At which biaxial strain in the plane normal to [001] does ZrB2 (P6/mmm) attain a pressure of 10.2 GPa, within 0.8 GPa? PBE calculations in the unnamed plane-wave code address this. We considered exclusively the values -3, -2.5, -2, -1.5, -1, +1, +1.5, +2, +2.5 and +3 %.

We start at +2 % and obtain -6.8 GPa. Because stretching a crystal lowers the pressure in it, a result that is too low points to +1 % as the next setting. This run gives -3.5 GPa. A straight line through the last two runs reaches the target near -3.15 %. The nearest available setting, -3 %, gives 12.2 GPa. From a straight line through the two latest results, the target lies near -2.49 %. We use -2.5 %, the closest setting, and obtain 10.0 GPa. Reaching 10.0 GPa at -2.5 %, the calculation meets the target.

In order of execution, the calculations discussed above are as follows.

```
strain (%)  pressure (GPa)
2                     -6.8
1                     -3.5
-3                    12.2
-2.5                  10.0
```